We search 9 crystals of space group P3m1 that contain selenium for a density of states near the Fermi level of 0.32 states/eV per atom within 0.03 states/eV per atom. The density of states near the Fermi level of each candidate is calculated separately with PBE in VASP. For each candidate, the volume per atom has been calculated before. These values are summarised in the table that follows.

```
candidate    volume per atom (Å³)
Cu4SeS3                      18.5
MnHgSe2                      28.1
MnCoTeSe                     18.7
CdSnTeSe                     34.9
MnNiTeSe                     18.8
Cd2SnSeS2                    28.5
MnCdTeSe                     24.4
Mn2Cd2Te3Se                  25.6
CoCuSe2                      20.0
```

Earlier results for crystals of space group P3m1 that contain selenium show that those with a larger volume per atom mostly have a lower density of states near the Fermi level. This guides the choice among the candidates.

1. The first calculation, for Cd2SnSeS2, gives 0.12 states/eV per atom.
2. The result is below the target. A smaller volume per atom is chosen next: Mn2Cd2Te3Se, with 25.6 Å³, which gives 0.31 states/eV per atom.

The crystal therefore meets the target. No further candidates were examined.